Solution: tuning the mean nearest-neighbour distance of GaMo2C (P6_3/mmc) through the biaxial strain in the (11-20) plane

Here I determine the biaxial strain in the (11-20) plane at which GaMo2C (P6_3/mmc) reaches a mean nearest-neighbour distance of 2.250 Å, within 0.004 Å, by calculation with PBEsol in VASP. I can only carry out calculations at -3.6, -2.4, -1.2 and 0 % and at no other setting.

My first calculation is at -2.4 %, and the result is 2.223 Å. 0 % is the next setting I try, because the value is too low and stretching a crystal usually moves its atoms apart. It yields 2.262 Å. From the last two points, a straight line gives roughly -0.7 %. The closest setting I can use is -1.2 %, and it gives 2.242 Å. No setting meets the tolerance. -1.2 % and 0 % are neighbours and bracket the target of 2.250 Å, yet both miss it. I take -1.2 % as the closest, with 2.242 Å, and note that linear interpolation puts the target at about -0.7 %.